# Screening of crystals with the half-Heusler structure for a target band gap

A band gap of 0.9 eV, within 0.1 eV, is the target for a search among 8 crystals with the half-Heusler structure. Each candidate is calculated in turn with LAK in VASP 6.6.1. Before these calculations, the structures were relaxed with PBEsol. The table below lists the known mean atomic mass of each candidate.

```json
[
  {"candidate": "TiNiSn", "mean atomic mass (u)": 75},
  {"candidate": "MgAgSb", "mean atomic mass (u)": 85},
  {"candidate": "ErZnPb", "mean atomic mass (u)": 147},
  {"candidate": "TiNiGe", "mean atomic mass (u)": 60},
  {"candidate": "YZnPb", "mean atomic mass (u)": 120},
  {"candidate": "HfNiSn", "mean atomic mass (u)": 119},
  {"candidate": "ZrNiSn", "mean atomic mass (u)": 90},
  {"candidate": "ScAuSn", "mean atomic mass (u)": 120}
]
```

For crystals with the half-Heusler structure, earlier results indicate that the band gap is mostly smaller where the mean atomic mass is higher. Candidates are chosen accordingly.

Calculation of the first candidate, YZnPb, yields 0.0 eV. A lower mean atomic mass is sought because the last value is too low. The candidate TiNiGe (60 u) is taken and gives 0.8 eV. The crystal sought is thereby found, and no further candidates are examined.